We look for a crystal with a maximum zone-centre phonon frequency without LO shift of 197.5 cm⁻¹, within 7.0 cm⁻¹, among 9 crystals that contain tantalum. Each candidate is calculated separately with AM05, using VASP 6.6.1.

The volume per atom of each candidate is already known from earlier calculations and is listed in the table below.

```
candidate  structure  volume per atom (Å³)
TaNbRu2       P4/mmm                15.483
HfTa          P4/mmm                19.457
ScTa          P4/mmm                19.456
TiTaNb2         P4mm                17.323
TiTaAlW        F-43m                15.932
TiTaRu2       P4/mmm                14.697
TaNi2Si2      I4/mmm                12.534
TaNb          P4/mmm                17.978
TiTaW2          P4mm                16.016
```

In earlier results for crystals that contain tantalum, candidates with a larger volume per atom have mostly had a lower maximum zone-centre phonon frequency without LO shift. This is used here to narrow the choice. We begin with TiTaNb2, for which the calculation gives 233.7 cm⁻¹. The value is above the target. The next candidate therefore has a larger volume per atom: TaNb, at 17.978 Å³, gives 192.8 cm⁻¹. Its result matches the target of 197.5 cm⁻¹ within the tolerance, so the search stops after two runs with this crystal.